**Screening crystals that contain molybdenum for a wanted volume per atom**

Out of 12 crystals that contain molybdenum, which one has a volume per atom of 13.20 Å³, to within 0.50 Å³? I calculated the candidates one by one with LDA in SIESTA 5.4.2. The mean atomic mass is already known for every candidate, as listed below.

```
candidate	mean atomic mass (u)
Ta2Nb2VMoN6 (P-6)	65
WMoTe4 (P-6m2)	132
TaRe2Mo2P5 (Amm2)	90
MoSe3 (Cmcm)	83
NbMoSi4 (Cmmm)	50
Nb2Mo2TeSe6S (P3m1)	84
VWMo2SeO7 (Cm)	51
NbMo (R-3m)	94
MoSeO6 (P4/mmm)	34
Mo3SnS8 (Imm2)	55
MoSb (WC type)	109
TiTaMo4 (P2/m)	102
```

Earlier results show that, for crystals that contain molybdenum, those with a higher mean atomic mass mostly have a larger volume per atom. The choice of candidates follows this.

The first candidate, Nb2Mo2TeSe6S, gives 20.40 Å³.

That is too high, so the next candidate should have a lower mean atomic mass: NbMoSi4, with 50 u. It gives 13.67 Å³.

So this is the one, and the search ends after two runs.